### Which of the films with (11-20) faces that contain tellurium reaches a target electron affinity

Among 9 films with (11-20) faces that contain tellurium, we look for a crystal whose electron affinity equals 4.185 eV within 0.050 eV. Each candidate is calculated in turn with PBE in CP2K. We collect the band gap of the candidates, taken from earlier calculations, in the following table.

| candidate | crystal structure | film | band gap (eV) |
|---|---|---|---|
| MgCdTe2(11-20) | P3m1 | 9.3 Å | 2.01 |
| Zn2TeSe(11-20) | P3m1 | 4.2 Å | 2.68 |
| Ge2SnTe2Se(11-20) | P3m1 | 4.2 Å | 0.88 |
| CaTiTeO2(11-20) | P3m1 | 5.5 Å | 0.89 |
| CdSnTe3(11-20) | R3m | 8.9 Å | 0.73 |
| SrCaTeS(11-20) | R3m | 6.6 Å | 1.24 |
| AlAgTe2(11-20) | R-3m | 4.1 Å | 2.36 |
| LiGaTe2(11-20) | R3m | 11.0 Å | 0.60 |
| AlInTeC(11-20) | R3m | 3.6 Å | 0.82 |

Earlier results for films with (11-20) faces that contain tellurium show that those with a larger band gap mostly have a smaller electron affinity, and this trend guides the choice among the candidates. We start with SrCaTeS(11-20), whose electron affinity comes out at 2.731 eV. Being below the target, this points to a crystal with a smaller band gap, and LiGaTe2(11-20), at 0.60 eV, yields 4.171 eV. The result identifies this crystal as the one sought.